For Si7Sn (Pm), which biaxial strain in the (001) plane gives a mean nearest-neighbour distance of 2.3783 Å, within 0.0010 Å? We answer this with calculations in UPET, using PET-OMat-S. Only the settings -1, -0.5, 0, +0.5 and +1 % are available for calculation.

At +1 %, the starting point, the result is 2.3992 Å. As things stand the result is too high. We know that stretching a crystal usually moves its atoms apart, and this points towards +0.5 %. That setting gives 2.3957 Å. The last step helped but did not reach the target. The next run, further along at 0 %, gives 2.3906 Å. From the last two runs, a linear estimate places the target near -1.21 %. The run at -1 %, the nearest available, yields 2.3783 Å. The result falls within the tolerance, so no further runs are needed. In all, four runs were made.